Goal: among 9 crystals of space group R3m, find one with a cohesive energy of 1.391 eV/atom within 0.070 eV/atom. Each candidate is calculated in turn with Hartree-Fock using VASP. Relaxation of the structures had been done with HSE06+D3 ahead of these runs.

Each candidate's mean atomic mass is known in advance and listed below.

\begin{tabular}{lr}
\hline
candidate & mean atomic mass (u) \\
\hline
AuCN & 74 \\
CuCN & 30 \\
InBiS3 & 84 \\
AgCN & 45 \\
SeCO & 36 \\
TeCO & 52 \\
InBiTe3 & 141 \\
CSO & 20 \\
InBiSe3 & 112 \\
\hline
\end{tabular}

For crystals of space group R3m, a higher mean atomic mass has mostly gone with a lower cohesive energy in earlier results. The choice is guided by that. Starting with CSO gives 2.947 eV/atom. That is too high, so a crystal with a higher mean atomic mass is next: InBiS3, whose mean atomic mass is 84 u. It gives 1.404 eV/atom. That matches the target of 1.391 eV/atom, so this is the crystal the search was looking for. Total: two runs.